Among 10 crystals that contain indium, we look for one with a band gap of 0.9 eV within 0.1 eV. PW91 calculations in SIESTA 5.4.2 handle one candidate after the other. Earlier calculations give the volume per atom of each candidate, listed below.

```
candidate           volume per atom (Å³)
Sc9InSn2B3 (P-3m1)                20.228
InBSb2 (R3m)                      27.353
InBP2 (P-4m2)                     18.456
GaInO3 (R3c)                      11.636
GaInCu2O4 (P2/m)                  12.884
AlGaInAs3 (P3m1)                  25.965
Ga5In3N8 (Pm)                     13.458
AlInCu2O4 (P2/m)                  12.241
Li2InNi (F-43m)                   15.011
In2Si2O7 (C2/m)                   12.443
```

Earlier results for crystals that contain indium show that those with a larger volume per atom mostly have a smaller band gap. This guides the choice among the candidates.

Li2InNi comes first and gives a band gap of 0.0 eV. That is too low, so the next candidate has a smaller volume per atom: AlInCu2O4, at 12.241 Å³. It gives 0.9 eV. The result falls within the tolerance of the target, so this crystal is the one sought, found after two runs.